I am searching for the pressure that brings the mean nearest-neighbour distance of Co2Ge (P6_3/mmc) to 2.3172 Å, within 0.0030 Å. Each run is an r2SCAN calculation in VASP. The settings open to me are 0, 5, 10 and 20 GPa, and nothing else.

I started at 0 GPa and got 2.3467 Å.
The current value is too high, and pressure usually brings the atoms closer together. That points me to 5 GPa, which came out at 2.3303 Å.
The last two runs, joined by a straight line, point to about 9.0 GPa. The closest I can take is 10 GPa, which gives 2.3154 Å.
That matches 2.3172 Å within tolerance. Done.